For GeSnSe2S2 (single layer), I look for the strain along a shortest lattice vector under uniaxial stress at which the minimum direct gap comes to 0.750 eV, within 0.008 eV, using MS2 in GPAW. Before these calculations, r2SCAN serves to relax the crystal structures. Keep in mind that the setup allows -2, -1, 0, +1 and +2 % and nothing else.

Starting at 0 %, I get a value of 0.709 eV. That is too low, and one run does not tell me which way to go, so I make a second run at +1 %. It gives 0.748 eV. This meets the target 0.750 eV within the tolerance, so no further runs are needed.